Search among crystals of space group P2 that contain oxygen for a crystal with a specified band gap

To identify a crystal with a band gap of 2.3 eV (tolerance 0.1 eV) among 9 crystals of space group P2 that contain oxygen, WC calculations were run in SIESTA 5.4.2 for one candidate at a time. Structural relaxation had been carried out beforehand with PBEsol, and those structures were used without change.

The search was guided by the known mean atomic mass of each candidate, given in the table below.

```json
[
  {"candidate": "TaNbIn2O8", "mean atomic mass (u)": 53},
  {"candidate": "SnCO4", "mean atomic mass (u)": 32},
  {"candidate": "SiCO4", "mean atomic mass (u)": 17},
  {"candidate": "NbVIn2O8", "mean atomic mass (u)": 42},
  {"candidate": "NbIn2SbO8", "mean atomic mass (u)": 48},
  {"candidate": "GeCO4", "mean atomic mass (u)": 25},
  {"candidate": "TiSiO4", "mean atomic mass (u)": 23},
  {"candidate": "SiGe3O8", "mean atomic mass (u)": 31},
  {"candidate": "HfTi2VO8", "mean atomic mass (u)": 38}
]
```

Earlier results for crystals of space group P2 that contain oxygen showed that those with a higher mean atomic mass mostly had a smaller band gap. This guided the choice of candidates.

Starting with HfTi2VO8, we obtained 0.0 eV. The value was below the target. A crystal with a lower mean atomic mass, GeCO4 at 25 u, was calculated next and yielded 3.7 eV. A straight line through the last two results placed the target at a mean atomic mass of about 30 u. Of the remaining candidates, SiGe3O8 came closest (31 u) and gave 2.3 eV. This value agreed with the target of 2.3 eV within the tolerance, and the crystal was taken as the one sought.